Finding the biaxial strain in the (0001) plane that gives Ga8Se7S (P3m1) a target in-plane stress

The question is at which biaxial strain in the (0001) plane the in-plane stress of Ga8Se7S (P3m1) reaches 1.0 GPa, within 0.1 GPa. I answered it with PBE+D3(BJ) calculations in VASP. Keep in mind that I can only compute at -1, -0.5, +0.5 and +1 %.

I started at −0.5 % and got −0.6 GPa.

At this point the value is too low. Since more stretching needs more tensile stress, I moved to +1 %, which gave 1.1 GPa.

This is close enough to 1.0 GPa, so no further runs were needed.